Crystals of space group C2/c that contain sulfur: selecting by minimum direct gap

We search 8 crystals of space group C2/c that contain sulfur for a minimum direct gap of 0.8 eV, within 0.1 eV. The calculations use PBEsol in Quantum ESPRESSO. One candidate is done at a time. Each candidate has a known mean nearest-neighbour distance from earlier work. The values are these:

```
candidate  mean nearest-neighbour distance (Å)
La2SO6                                  1.8798
AlInS2                                  2.4308
Zr3HfS8                                 2.5067
LaNbS4                                  2.4544
Na3BS3                                  2.2445
KSbS2                                   2.6229
BaS2                                    2.4516
SrC2S2N2                                1.5196
```

Among crystals of space group C2/c that contain sulfur, earlier results link the two properties. When the mean nearest-neighbour distance is larger, the minimum direct gap is mostly smaller. The choice follows this.

The first candidate is Na3BS3. Its minimum direct gap comes out at 2.6 eV. Too high. Next comes a crystal with a larger mean nearest-neighbour distance, Zr3HfS8 (2.5067 Å). Result: 0.8 eV. This is the crystal that was sought.